The question is which biaxial strain in the (10-10) plane gives CaMg2Sb2 (P-3m1) a volume per atom of 29.37 Å³, with a tolerance of 0.07 Å³. PBE calculations in VASP settle it. Only the settings -1.2, 0, +1.2 and +2.4 % are available for calculation, and no values in between can be run.

First, 0 %: the run gives 28.87 Å³. It is known that stretching a crystal usually gives it more volume. Because the current value is too low, the next run used +1.2 % and obtained 29.34 Å³. This is within the tolerance. The search is complete after two runs.